The question is at which biaxial strain in the (001) plane the density of TaWC2 (P4/mmm) reaches 15.46 g/cm³, within 0.04 g/cm³. I answered it with PBEsol calculations in GPAW 26.7.0. Only -1.5, -0.75, 0, +0.75 and +1.5 % are available as settings for the runs.

A first calculation at -1.5 % returns 15.64 g/cm³. So far the value is too high. The next setting follows from the fact that stretching a crystal usually lowers its density, which points to -0.75 %. Its result is 15.44 g/cm³. That result is within the tolerance of the target, which ends the search.